Which of 10 crystals that contain selenium has an elastic constant C11 of 77.13 GPa, within 2.00 GPa? The elastic constant C11 is calculated with PW91 in SIESTA, one candidate at a time.

For each candidate, the mean nearest-neighbour distance from earlier calculations is as follows.

```
candidate           mean nearest-neighbour distance (Å)
Cd3TeSeS (P3m1)                                    2.66
ZnSe (wurtzite)                                    2.48
MgSe (rock salt)                                   2.77
CdSe (zinc blende)                                 2.67
SnSe (rock salt)                                   3.05
Mg3TeSeS (P3m1)                                    2.59
Cd2SeS (R3m)                                       2.60
CdSe (rock salt)                                   2.87
Cd2SeS (P4/mmm)                                    2.82
Cd2SeS (P3m1)                                      2.59
```

Among crystals that contain selenium, a larger mean nearest-neighbour distance has mostly gone with a higher elastic constant C11 in earlier results, and the choice follows this. The first candidate is Cd2SeS (P4/mmm). Its elastic constant C11 comes out at 110.10 GPa. Too high. Next comes Cd2SeS (R3m), with a smaller mean nearest-neighbour distance of 2.60 Å, giving 76.62 GPa. With this result the search is complete: this crystal meets 77.13 GPa.